Looking through crystals that contain germanium for the right formation energy

Among 12 crystals that contain germanium, we are looking for a formation energy of −2.400 eV/atom, within 0.100 eV/atom, calculating one candidate after another with MACE-MPA-0 in MACE.

The table below collects the volume per atom of each candidate, taken from earlier calculations.

```
candidate      structure  volume per atom (Å³)
HfNbGe2O6         P4/mmm                  13.7
MgGeSe3              R-3                  23.3
SiGeSn2             Pmm2                  28.0
ZrSiGe2O8           Cmmm                  10.1
Li4Hg2SiGeO8          Pm                  12.2
Ge3As4              P31c                  25.3
Zr6SiGeO16            C2                  11.3
Co3WSi3Ge             R3                  12.2
TaSiGe                Cm                  15.6
Si3GeP4SeO            P1                  20.3
Hf4SiGeSn2O16      P-4m2                  12.5
Na2CdGeO4           Pmm2                  12.0
```

For crystals that contain germanium, past results suggest that a higher formation energy usually comes with a larger volume per atom. We pick candidates with that in mind.

Our first calculation, for Li4Hg2SiGeO8, gives −1.901 eV/atom. That is too high, so we moved to a crystal with a smaller volume per atom: ZrSiGe2O8, at 10.1 Å³. It gives −2.360 eV/atom. This crystal meets the target of −2.400 eV/atom, which completes the search.